This search looks for the pressure that brings the density of NaIn2AgS4 (C2/m) to 5.260 g/cm³ (tolerance 0.010 g/cm³). Calculations use PBEsol in GPAW 26.7.0. The available settings are limited to 0, 1, 2 and 3 GPa, and the answer must be sought among these.

We started at 0 GPa and got 5.043 g/cm³. 2 GPa is the next setting to try, since the current value is too low and pressure raises the density. It comes out at 5.198 g/cm³. Going by a linear estimate, about 2.8 GPa. The nearest setting is 3 GPa, giving 5.266 g/cm³. That matches 5.260 g/cm³ within the tolerance. Search finished.